Finding a given density within crystals of space group R-3m

Target: a density of 4.27 g/cm³, within 0.20 g/cm³. Candidates: 15 crystals of space group R-3m. Method: PBE in VASP, one candidate per run. Known mean atomic masses of the candidates:

| candidate | mean atomic mass (u) |
|---|---|
| LiCuCl2 | 35 |
| AgSn2 | 115 |
| Mg8ZnCdO10 | 27 |
| Ta7Co6 | 125 |
| LiInO2 | 38 |
| Zn2SeS | 60 |
| Cs4TaBiCl12 | 75 |
| Ga3In2N5 | 51 |
| Ti2InFe4As | 64 |
| Li4InAgSn2 | 61 |
| CoAgO2 | 50 |
| ZrTaB2 | 73 |
| Al4NiAg3 | 61 |
| Li3VNi3O8 | 25 |
| Sc8AlInN10 | 32 |

In earlier results for crystals of space group R-3m, those with a higher mean atomic mass mostly have a higher density. The choice of candidate follows this trend.

For Al4NiAg3, the first candidate, the density comes out as 6.47 g/cm³.

Since the result lies above the target, LiInO2 comes next, with a lower mean atomic mass of 38 u. Its value is 5.65 g/cm³.

A lower mean atomic mass should lower the result, so Li3VNi3O8 (25 u) follows and gives 4.43 g/cm³.

With this result, the crystal sought is found after three runs.